Our question is this: which biaxial strain in the (0001) plane brings the density of CaPd5 (P6/mmm) to 8.711 g/cm³, to within 0.020 g/cm³? To find out, we run calculations with SevenNet-0 in SevenNet. One practical point before we go on: calculations can be done only at -1.6, -0.8, 0, +0.8 and +1.6 %.

Our first run is at 0 %. It gives 8.532 g/cm³. Our result is too low, so we need to move the setting. We know that stretching a crystal usually lowers its density. That points us to −0.8 %, which gives 8.620 g/cm³.

The linear estimate from the last two runs is about −1.63 %. The closest setting we can use is −1.6 %, which gives 8.711 g/cm³. This falls within the tolerance, so the search is finished.